**A search among crystals that contain silicon for a given effective electron mass**

This search covers 8 crystals that contain silicon. We seek an effective electron mass of 0.205 mₑ within 0.010 mₑ. Each candidate is calculated in turn with PBE in SIESTA. Known values of band gap from earlier calculations:

| candidate | structure | band gap (eV) |
|---|---|---|
| Si2GeSn3S12 | P1 | 1.49 |
| SiGe3O8 | P3m1 | 2.58 |
| Na2SiO3 | Cmc2_1 | 3.86 |
| Hf2Si2GeSnN8 | Pm | 1.90 |
| LuYSi2O7 | C2 | 4.73 |
| MgCdCu4Si2Se8 | Pm | 0.49 |
| SiSn3O8 | Immm | 0.74 |
| Hf2SiGeO8 | Pmmm | 1.47 |

Earlier results for crystals that contain silicon show that a larger band gap mostly goes with a larger effective electron mass. This guides the choice.

The search begins with Hf2Si2GeSnN8, which gives 0.380 mₑ. Too high, so a crystal with a smaller band gap is tried: SiSn3O8, at 0.74 eV, which gives 0.170 mₑ. Since this is too low, a crystal with a larger band gap is taken next: Hf2SiGeO8, with a band gap of 1.47 eV, which gives 0.379 mₑ. We report a negative result. Based on the data and the selection rule, the sought crystal should have a band gap from 0.74 eV to 1.47 eV. The remaining candidates all lie outside this interval. SiSn3O8 came closest, with 0.170 mₑ.